### Finding a wanted minimum direct gap among crystals of four elements

We search 11 crystals of four elements for one with a minimum direct gap of 1.5 eV, within 0.1 eV. Each candidate is calculated in turn with AM05 in VASP. The crystal structures were relaxed beforehand with LDA. The mean atomic mass is already known for every candidate and is listed below.

```
candidate   structure  mean atomic mass (u)
LaYSc2O6        P-3m1                    41
MgV2CdO7           C2                    32
Al2GaInS6          R3                    43
Si2Ge3SnN8         Pm                    36
V2CdHgO7           C2                    48
Li2TaNbO6          C2                    38
LaLuSc2O6       P-3m1                    50
LaSc2BiO6       P-3m1                    53
V2ZnCdO7           C2                    36
ZnAg2GeS4         I-4                    60
YBiTeO2          I4mm                    91
```

Earlier work on crystals of four elements shows that their minimum direct gaps mostly fall as their mean atomic masses grow, so the mean atomic mass of a candidate is a fair guide to its minimum direct gap.

Our first choice is LaYSc2O6, with a result of 3.3 eV. Too high, so we pick a higher mean atomic mass. For YBiTeO2, with 91 u, we get 1.6 eV. This crystal is the one we were looking for.